This search looks for the biaxial strain in the (001) plane that gives Zn2TeS (P-4m2) a Poisson's ratio of 0.288, within 0.001. Each run is a calculation with PBEsol in Quantum ESPRESSO. The calculations could be run only at 0, +1.2, +2.4 and +3.6 %.

A first run at 0 % returns 0.306. The first result, from an end of the range, was too high. All remaining settings lie on one side of it. The next choice is +2.4 %. That run returns 0.294. Following a straight line through the last two points leads to about +3.6 %. The nearest setting on offer is +3.6 %, and it yields 0.288. This meets the target closely enough, and the search ends.